## Selection by lattice parameter a among crystals of the NiAs type

This section searches 12 crystals of the NiAs type for one whose lattice parameter a is 2.89 Å, within 0.06 Å. Each candidate is calculated separately with SCAN in VASP. The following table gives the known mean atomic mass of every candidate.

| candidate | mean atomic mass (u) |
|---|---|
| RhSn | 110.81 |
| NiSb | 90.23 |
| NbC | 52.46 |
| NiSn | 88.70 |
| CuSn | 91.13 |
| TiN | 30.94 |
| PbTe | 167.40 |
| CdSe | 95.69 |
| GaN | 41.87 |
| SiC | 20.05 |
| AuSn | 157.84 |
| BeTe | 68.31 |

Previous results for crystals of the NiAs type show mean atomic mass and lattice parameter a rising together in most cases, those with a higher mean atomic mass having a larger lattice parameter a. This was used to direct the search. The first calculation, for BeTe, yields a lattice parameter a of 3.84 Å. The result lies above the target, so SiC, whose mean atomic mass is lower at 20.05 u, is calculated next. It yields 2.85 Å. This crystal is therefore the one sought.